# Search over biaxial strain in the (100) plane for a target density in Si6GeC (Cm)

The question was at which biaxial strain in the (100) plane the density of Si6GeC (Cm) reaches 3.014 g/cm³, within 0.008 g/cm³. We answered it with PET-MAD-S 1.6 calculations in UPET 0.3.1. Calculations could be set up at -3.6, -2.4, -1.2 and 0 % and at no other settings.

We started at 0 %, which gave 2.911 g/cm³.

Because stretching a crystal usually lowers its density and the last result was too low, the next setting followed directly: -1.2 %. Its run gave 2.963 g/cm³.

From a linear estimate through the last two runs, the target lay at about -2.4 %. We ran the nearest available setting, -2.4 %, and got 3.015 g/cm³.

With that, the target was met and the search was closed.